This search looked for the biaxial strain in the (001) plane that gave Be2Cd3Se4S (I-4m2) a volume per atom of 23.2 Å³, within 0.1 Å³. The volume per atom was calculated with PET-OMat-S+D3(BJ), using UPET. For this question, the available settings were -3, -1.5, 0, +1.5 and +3 %, and each run used one of these values.

The first run, at -3 %, gave 22.0 Å³.

At this point the value was too low. From physics, stretching a crystal usually gives it more volume. Following this, -1.5 % was run next and gave 22.3 Å³.

A linear estimate from the last two runs put the target at about +3.0 %. The closest setting available was +3 %, and the run there gave 23.2 Å³.

This result was close enough to the target of 23.2 Å³, and the search was stopped after three runs.